Using GPAW and PBEsol, we sought the biaxial strain in the (001) plane at which the volume per atom of Mg2ZnO3 (C2/m) comes to 9.36 Å³, with a tolerance of 0.02 Å³. The calculations are limited to -3, -2, -1 and 0 %.

At −3 %, the starting value is 9.13 Å³. The current value is too low. Stretching a crystal usually gives it more volume, so −2 % is the next choice, and it gives 9.25 Å³. From a straight line through the last two runs, the estimate is −1.1 %. The run at −1 %, nearest to it, gives 9.37 Å³. That matches 9.36 Å³ within tolerance, so the search stops here, after three runs.

The runs described above, in sequence:

| strain (%) | volume per atom (Å³) |
|---|---|
| −3 | 9.13 |
| −2 | 9.25 |
| −1 | 9.37 |